### Finding the biaxial strain in the (100) plane at which Pt2Si (I4/mmm) reaches a target Fermi velocity

At what biaxial strain in the (100) plane is the Fermi velocity of Pt2Si (I4/mmm) 10.739 ×10⁵ m/s, to within 0.020 ×10⁵ m/s? We find out with PBEsol calculations in FLEUR. A prior relaxation with r2SCAN supplies the structures used here. Runs are possible only at 0, +1.2, +2.4 and +3.6 %.

The first try uses +2.4 % and yields 10.792 ×10⁵ m/s.

That is too high. One run does not show which way to go, so a second run follows at 0 %. It gives 10.422 ×10⁵ m/s.

The target lies between the results at 0 % and +2.4 %, so the next run uses +1.2 %, between the two. It gives 10.733 ×10⁵ m/s.

That is within the tolerance. The search ends after three runs.

All runs described above appear here in the order of their execution.

```
strain (%)	mean Fermi velocity (×10⁵ m/s)
2.4	10.792
0	10.422
1.2	10.733
```